Which of these 12 crystals that contain tin has a minimum direct gap of 1.376 eV, within 0.040 eV? We'll check them one by one, using PBE+D3(BJ) in VASP.

First, the mean atomic mass. We already have it for all of them:

| candidate | structure | mean atomic mass (u) |
|---|---|---|
| ZnSn5O6 | P4mm | 62.9 |
| GeSn3O8 | P2/m | 46.4 |
| SiSn3S8 | P-3m1 | 53.4 |
| MgSn2O3 | P2_1/m | 51.6 |
| Sn4Se5S3 | P3m1 | 80.5 |
| GeSnO4 | Cmmm | 42.6 |
| ZrSn3Se6S2 | P3m1 | 82.1 |
| MoSnTeO8 | P3m1 | 42.8 |
| GeSnP2 | R3m | 63.3 |
| ZrSn3Se4S4 | P3m1 | 74.3 |
| MgSnO2 | Amm2 | 43.8 |
| SrCa2SnF8 | P4mm | 36.5 |

Earlier results for crystals that contain tin show a pattern. Those with a higher mean atomic mass mostly have a smaller minimum direct gap. We use that to pick the next candidate.

The first run is ZnSn5O6, and it gives 1.188 eV.

The value is too low, so we move to a lower mean atomic mass. We take SiSn3S8 (53.4 u) and get 1.388 eV.

That is within the tolerance of the target. So we have found it, after two runs.